**Selection of a crystal by shear modulus from crystals of the ReO3 type**

Among 8 crystals of the ReO3 type, we search for one with a shear modulus of 132.6 GPa, within 4.0 GPa. Candidates are calculated one at a time with PET-OMAD-S in UPET 0.3.1.

Earlier calculations give the volume per atom of each candidate, listed below.

| candidate | volume per atom (Å³) |
|---|---|
| WO3 | 13.8 |
| WSe3 | 29.1 |
| MoO3 | 13.6 |
| YF3 | 20.3 |
| BiF3 | 23.1 |
| OsO3 | 13.0 |
| ScF3 | 16.3 |
| WS3 | 25.0 |

The choice is guided by earlier results for crystals of the ReO3 type: where the volume per atom is larger, the shear modulus is mostly lower.

The first candidate is WO3, with a shear modulus of 125.0 GPa. The value is below the target. A candidate with a smaller volume per atom, OsO3 at 13.0 Å³, gives 130.9 GPa. This lies within tolerance, so this crystal is the one sought.